I wanted to find the pressure at which CuAgCl2 (P3m1) has a minimum direct gap of 0.435 eV (tolerance 0.010 eV), so I ran VASP 6.6.1 with PBE at several settings. I can't choose the setting freely. The runs can be done at 0, 2, 4 and 6 GPa and at no other values.

I started at 0 GPa and got 0.328 eV. The value from my first run was too low, and that run had used the last setting available in that direction. That left one side only, so I tried 2 GPa and got 0.369 eV.

A straight line through the last two runs reaches the target at about 5.2 GPa. The nearest setting I could use was 6 GPa, and it gave 0.522 eV. From a linear estimate based on the last two results, the target should lie near 3.7 GPa. I ran the closest available setting, 4 GPa, and got 0.436 eV. Close enough to the target, so I stopped here.